### Distance to the site's neighbours of Mo3SeS5 (Cm) as a function of share of S replaced by Cl

The task is to find the share of S replaced by Cl at which Mo3SeS5 (Cm) has a distance to the site's neighbours of 2.405 Å, within 0.007 Å. The runs use PBE+D3(BJ) in VASP. The calculations can be done at 0, 6.67, 10 and 20 % and at no other setting.

First run: 10 %, giving 2.507 Å. The result exceeds the target. To find the direction, a second run is made at 6.67 %. Result: 2.493 Å. Not far enough yet. Continuing in the same direction, the run at 0 % gives 2.403 Å. The result is close enough to the target 2.405 Å. No further run is needed. Interpolation between the runs puts exactly 2.405 Å at about 0.15 %.

All runs are collected below. They appear in the order in which they were made.

| share replaced (%) | mean distance to neighbours (Å) |
|---|---|
| 10 | 2.507 |
| 6.67 | 2.493 |
| 0 | 2.403 |